Which of 11 crystals that contain titanium has a density of states near the Fermi level of 0.48 states/eV per atom within 0.02 states/eV per atom? Density of states near the Fermi level is calculated one candidate at a time with PBEsol in FLEUR MaX-R8.1. The structures used had been relaxed with PBE.

Each candidate with its mean atomic mass, known beforehand:

| candidate | structure | mean atomic mass (u) |
|---|---|---|
| TiNb3N4 | R-3m | 47.83 |
| TiMo | Cmmm | 71.91 |
| TiAl2Ag | P-6m2 | 52.43 |
| TiMoN2 | R-3m | 42.96 |
| Zr3TiN4 | Pmmm | 47.20 |
| TiNb2C3 | Immm | 44.95 |
| TiTaNb2N4 | R3m | 58.83 |
| ZrTiSi4 | F222 | 41.91 |
| TiTaAl2 | P4/mmm | 70.70 |
| TiMoSi4 | F222 | 42.69 |
| TiTaGe2 | P4/mmm | 93.52 |

Earlier results for crystals that contain titanium show that a higher mean atomic mass mostly goes with a higher density of states near the Fermi level. This guides the choice of candidates.

Starting with Zr3TiN4: density of states near the Fermi level 0.38 states/eV per atom.

Since the target is undershot, the next candidate is TiAl2Ag, whose mean atomic mass is higher at 52.43 u, and it returns 0.51 states/eV per atom.

Linear estimate: mean atomic mass of about 51.22 u. Closest remaining candidate TiNb3N4 (47.83 u) gives 0.49 states/eV per atom.

Match found after three runs: this crystal meets 0.48 states/eV per atom within tolerance.